# Searching crystals that contain carbon for a given density

Among 14 crystals that contain carbon, we are looking for one with a density of 9.433 g/cm³, within 0.400 g/cm³. We compute the density for one crystal after another, using PBEsol in VASP. The table below gives the mean atomic mass of each candidate, which we know in advance.

| candidate | mean atomic mass (u) |
|---|---|
| Zr2NbWC4 (C2/m) | 63.4 |
| Si2SnC3 (Cm) | 35.2 |
| CaGeCO (R3m) | 35.2 |
| Ti5NbC2N2 (C2) | 38.4 |
| LiCNO (R3m) | 12.2 |
| BaPbC2S2N2Cl2 (Pm) | 53.2 |
| SiC (P6_3mc) | 20.0 |
| FeCS3 (R-3c) | 32.8 |
| HfW5CN5 (P3m1) | 98.3 |
| TiTaNbC3 (P3m1) | 59.6 |
| NaLiB2C2 (P-6m2) | 12.6 |
| SiGeC (Imma) | 37.6 |
| Zr2Hf2C3N (I4/mmm) | 73.7 |
| Ta2NbMoC4 (Cmm2) | 74.8 |

Among crystals that contain carbon, earlier results show that a higher mean atomic mass mostly comes with a higher density. This guides which candidate we try next.

First up is NaLiB2C2, with a density of 2.467 g/cm³.

As the result falls short of the target, TiTaNbC3, with a higher mean atomic mass of 59.6 u, is calculated next and gives 9.298 g/cm³.

This is the one, so we stop the search here.